**Protocol: finding a chosen band gap within a set of crystals of space group P6_3mc**

Out of 8 crystals of space group P6_3mc we seek one whose band gap is 0.5 eV to within 0.1 eV, computing the band gap for one candidate at a time with optB88-vdW in VASP 6.6.1. Structural relaxation was not part of these runs. It had been done before, with PBE+D3(BJ).

The table gives the known mean atomic mass of all candidates.

| candidate | mean atomic mass (u) |
|---|---|
| GaInS2 | 62.17 |
| Ga2TeSe | 86.50 |
| SnS2 | 60.94 |
| MoSeS | 68.99 |
| In2SeS | 85.17 |
| GaS | 50.89 |
| GaInSe2 | 85.62 |
| MoTeSe | 100.84 |

In earlier results for crystals of space group P6_3mc, those with a higher mean atomic mass mostly had a smaller band gap. This trend is used to decide which candidate to try next.

Starting with SnS2, the calculated band gap is 1.0 eV. Because the last result exceeds the target, In2SeS is taken next for its higher mean atomic mass of 85.17 u. Its result is 0.5 eV. The result matches the target of 0.5 eV within the tolerance, and this crystal is the one sought. The search ends after two runs.